Which pressure gives Pb2SeS (P4/mmm) a density of 8.258 g/cm³? We accept any result within 0.030 g/cm³. To find out, we run r2SCAN calculations in VASP 6.6.1. Only the following settings can be chosen for a run: 0, 1, 2, 3 and 4 GPa.

Our starting point is 0 GPa. There the calculation gives 7.759 g/cm³. The current value is too low. Here the physics helps, since pressure raises the density. The next setting is therefore 1 GPa. It gives 7.897 g/cm³. Draw a straight line through the last two runs. It reaches the target at about 3.6 GPa. The nearest available setting is 4 GPa, which gives 8.271 g/cm³. We have hit the target within the tolerance. The search is over.